The question here is which of 14 crystals of space group R3 has a minimum direct gap of 4.65 eV, within 0.10 eV. The minimum direct gap is calculated with PBEsol in VASP 6.6.1, for one candidate at a time.

Previous calculations have already established the formation energy of the candidates, and these values are listed here.

```
candidate,formation energy (eV/atom)
MgTiSb2S6,-0.7905
Nb2GeO6,-2.3952
Li2TaAsO6,-2.1907
Al4GaIn3O12,-2.3942
LiV2HO6,-2.0324
Li7NbO6,-2.2250
ScAl5N6,-1.5252
Sc3Al4GaO12,-3.1445
V2CuHO6,-1.7509
LiAlSn2O6,-2.1147
LaSc2BiO6,-3.0354
BaFe2SnO6,-1.7271
Cd2SiSnO6,-1.7905
LuAlGa2S6,-1.0216
```

Earlier results for crystals of space group R3 show that those with a higher formation energy mostly have a smaller minimum direct gap. This guides the choice among the candidates.

The first candidate is LiAlSn2O6, whose minimum direct gap comes out as 2.66 eV. Since the result falls short of the target, we turn to a lower formation energy and take Sc3Al4GaO12, with -3.1445 eV/atom, which gives 4.59 eV. That agrees with 4.65 eV within the tolerance, so this crystal is the one we were looking for.